The share of Ga replaced by Al is varied until the volume per atom of MgGa4CdO8 (F-43m) equals 10.695 Å³ to within 0.050 Å³. Each run is a calculation with PBEsol in ABINIT. The set of admissible settings is restricted to 0, 25, 50, 75 and 100 %.

At 100 %, the starting point, the calculation returns 10.014 Å³. With the first run placed at the limit of the range and its value below the target, the choice of direction is fixed. The workflow proceeds to 50 %, for which the result is 10.478 Å³. From the last two points, a linear estimate puts the target at roughly 27 %. Using 25 %, the nearest available setting, the calculation gives 10.716 Å³. As this lies within the tolerance, the search terminates here.